## A screen of crystals of space group Pmmm by degree of spin polarisation near the Fermi level

The target is a degree of spin polarisation near the Fermi level of 63 %, within 2 %. There are 9 crystals of space group Pmmm to choose from. Candidates are calculated one by one, using PBEsol in Quantum ESPRESSO. A separate method was used for the structures. They were relaxed with PBE first. No calculation is needed for the mean atomic mass. It is known for every candidate, as listed.

```
candidate  mean atomic mass (u)
MnPd2Ru                      92
Ni5Pt                        81
MnFeCoNi                     57
CoRu7                        96
MnFeNiPd                     69
FeNiPdPt                    104
FeNiPtRe                    124
NiPdPt2                     139
MnCoPd2                      82
```

Among crystals of space group Pmmm, a higher mean atomic mass mostly goes with a lower degree of spin polarisation near the Fermi level. Earlier results show this. We use it to pick the next candidate. The first candidate is FeNiPtRe. Its degree of spin polarisation near the Fermi level comes out at 8 %. Too low. The next candidate needs a lower mean atomic mass. That is MnFeNiPd, at 69 u. Its result is 57 %. Use a straight line through the two latest results. It suggests a mean atomic mass of about 62 u. The nearest candidate left is MnFeCoNi, at 57 u. It gives 61 %. This is the crystal we were looking for.